I ask at which biaxial strain in the (001) plane the density of ZnCu2GeSe4 (I-42m) reaches 5.852 g/cm³, within 0.008 g/cm³, and answer it with LDA calculations in GPAW 26.7.0. Only the settings -2, -1, 0, +1 and +2 % are open to calculation.

The run at 0 % comes first and gives 5.812 g/cm³.
The value so far is too low. Since stretching a crystal usually lowers its density, I move to -1 %, which gives 5.857 g/cm³.
This result lies close enough to 5.852 g/cm³, and the search ends after two runs.